Selection from crystals that contain silicon by minimum direct gap

Which of 10 crystals that contain silicon has a minimum direct gap of 3.08 eV, within 0.10 eV, is examined here with PBE in GPAW 26.7.0, the minimum direct gap being calculated for one candidate at a time. Values of the mean nearest-neighbour distance are available from earlier calculations for all candidates and are collected in the table below.

\begin{tabular}{lr}
\hline
candidate & mean nearest-neighbour distance (Å) \\
\hline
SiGe2 (Pmn2\_1) & 2.438 \\
Si13Ge3 (Pm) & 2.378 \\
Mg4SiGeO8 (C2/m) & 1.891 \\
TaInSi2O8 (I-4m2) & 1.729 \\
TiSi4GeN8 (F-43m) & 1.906 \\
HfSiO4 (P2\_1/c) & 1.847 \\
Ba6SiGeI4 (Fdd2) & 3.391 \\
Ca3SiSe (P3m1) & 2.971 \\
Si2GeSnO8 (Cmm2) & 1.834 \\
RuSi (P2\_13) & 2.400 \\
\hline
\end{tabular}

For crystals that contain silicon, it is known from earlier results that the minimum direct gap is mostly smaller where the mean nearest-neighbour distance is larger. This relation served as a guide in the search.

For SiGe2, the first crystal calculated, the minimum direct gap comes out as 0.62 eV.

The result lies below the target. Accordingly, TaInSi2O8, whose mean nearest-neighbour distance of 1.729 Å is smaller, is calculated next and gives 3.85 eV.

A straight-line estimate through the latest two results gives a mean nearest-neighbour distance of about 1.898 Å. Of the candidates not yet calculated, Mg4SiGeO8 lies nearest, at 1.891 Å, and yields 3.33 eV.

From a straight line through the last two points, the target is expected near a mean nearest-neighbour distance of 1.969 Å. Among those remaining, TiSi4GeN8 (1.906 Å) is nearest, and its calculation gives 3.08 eV.

The target of 3.08 eV is reached within the tolerance, and the search was completed after four runs with this crystal.